# Locating the biaxial strain in the (110) plane at which MgTlH3 (cubic perovskite) attains a prescribed density

Calculations with PBE in CP2K 2026.2 are used to determine the biaxial strain in the (110) plane at which MgTlH3 (cubic perovskite) attains a density of 5.658 g/cm³, to within 0.020 g/cm³. The search is confined to the settings 0, +1, +2 and +3 %, since these are the only ones at which a run can be made.

At 0 %, the starting point, the result is 5.710 g/cm³.

It is known that stretching a crystal usually lowers its density. With the current value too high, this fixes the side on which the search must continue, and the run with +1 % returned 5.620 g/cm³.

The search ends without a setting that meets the tolerance. The neighbouring settings 0 % and +1 % give results on either side of 5.658 g/cm³, but neither lies close enough to it. The nearer of the two is +1 %, with 5.620 g/cm³, and a straight line between the two results reaches 5.658 g/cm³ at about +0.6 %.